The aim was to find the biaxial strain in its plane at which the maximum zone-centre phonon frequency without LO shift of WMoS4 (single layer) reached 439.4 cm⁻¹ within 1.0 cm⁻¹. This was determined from GFN1-xTB calculations in tblite. The grid of settings comprised -1, 0, +1 and +2 % only.

The search began at 0 %, where the value was 433.1 cm⁻¹.

The result fell short of the target. With only one point available, the direction of change was unknown, and a further run at +2 % gave 419.9 cm⁻¹.

A straight line through the last two runs reached the target at about -1.0 %. The nearest available setting was -1 %, which gave 439.3 cm⁻¹.

With this result inside the tolerance, the search ended.